# Finding the biaxial strain in the (0001) plane at which Zn3TlAs2P (P-6m2) reaches a target density of states near the Fermi level

The question addressed here is which biaxial strain in the (0001) plane brings the density of states near the Fermi level of Zn3TlAs2P (P-6m2) to 0.372 states/eV per atom, to within 0.007 states/eV per atom, and it is answered by a series of PBEsol calculations with Quantum ESPRESSO 7.5. Runs are available at -1, -0.5, 0, +0.5 and +1 % and at no other setting.

We begin at 0 %, where the calculation yields 0.438 states/eV per atom. The first value is above the target, and to learn which direction to take, we perform a second run at -0.5 %, where the result is 0.402 states/eV per atom. From a straight line through the last two points, the target should lie at about -0.92 %. The closest setting that can be used is -1 %, which yields 0.373 states/eV per atom. This lies within the tolerance around the target of 0.372 states/eV per atom, so the search ends here after three runs.